This search looks for the biaxial strain in the (0001) plane that gives Mg4Zn3O7 (R-3m) a mean nearest-neighbour distance of 2.150 Å, with a tolerance of 0.002 Å. All runs use MACE-MPA-0 in MACE 0.3.16. The available settings are limited to -1.2, 0, +1.2 and +2.4 %.

The first run, at +2.4 %, gives 2.164 Å. So far the value was too high. The next setting, 0 %, lies on the side indicated by the fact that stretching a crystal usually moves its atoms apart. Its result was 2.138 Å.

A linear estimate from the last two results puts the target near +1.1 %. The closest setting is +1.2 %, which gives 2.151 Å. This meets the target of 2.150 Å within the tolerance, and the search stops after three runs.

The following table gives every run described above, in order of execution.

\begin{tabular}{lr}
\hline
strain (\%) & mean nearest-neighbour distance (Å) \\
\hline
2.4 & 2.164 \\
0 & 2.138 \\
1.2 & 2.151 \\
\hline
\end{tabular}